# Finding a wanted estimated Vickers hardness among crystals that contain gallium

The aim is to find which of 11 crystals that contain gallium has an estimated Vickers hardness of 2.98 GPa, within 0.50 GPa. The estimated Vickers hardness is calculated with PET-OMat-S in UPET, one candidate at a time. Earlier calculations give the formation energy of each candidate, as listed in the following table.

| candidate | formation energy (eV/atom) |
|---|---|
| Ga4In3Sb7 (R3m) | -0.110 |
| Ga5As4N (Imm2) | -0.243 |
| GaAlN2 (P-4m2) | -0.979 |
| GaBN2 (R3m) | -0.476 |
| Ga2In3As3P2 (R3m) | -0.243 |
| Al2Ga2PN3 (Cm) | -0.640 |
| Ga5B2N7 (R3m) | -0.422 |
| AlGaInP3 (Cm) | -0.420 |
| Ga8SbP7 (Cm) | -0.354 |
| GaIn4Sb2P3 (Imm2) | -0.156 |
| Al3Ga3As4P2 (Cm) | -0.440 |

For crystals that contain gallium, earlier results show a general trend: where the formation energy is higher, the estimated Vickers hardness is mostly lower. This trend guides the choice. The search begins with GaAlN2, and the calculation gives 17.40 GPa. Because the last result is too high, the search moves to a crystal with a higher formation energy, namely Ga8SbP7 (-0.354 eV/atom). The result is 6.51 GPa. A linear estimate from the last two results suggests a formation energy of roughly -0.151 eV/atom. The closest remaining candidate is GaIn4Sb2P3 (-0.156 eV/atom), which yields 3.92 GPa. Since the result is above the target, a crystal with a higher formation energy is chosen next. This is Ga4In3Sb7, whose formation energy is -0.110 eV/atom, and its result is 3.23 GPa. Since this result is within the tolerance of the target value, the search among the candidates is complete.